## Adjusting the biaxial strain in the (110) plane to reach a target strain normal to the plane in AlRu (CsCl type)

The task is to find the biaxial strain in the (110) plane at which AlRu (CsCl type) has a strain normal to the plane of -0.5 %, within 0.1 %. For this, calculations are made with MACE-MPA-0 in MACE. It should be kept in mind that runs are possible at -1.6, -0.8, +0.8 and +1.6 % and at no other settings.

To begin with, a calculation is made at -0.8 %. It gives 0.5 %. So far the result is too high. It is known that a crystal that is stretched in a plane usually gets thinner across it. Accordingly, +1.6 % is tried next, and -1.0 % is obtained. The next setting is found with a straight line through the last two runs, which meets the target at about +0.80 %. At +0.8 %, the nearest setting available, a value of -0.5 % is obtained. The required accuracy has been reached, and the search is finished with three runs.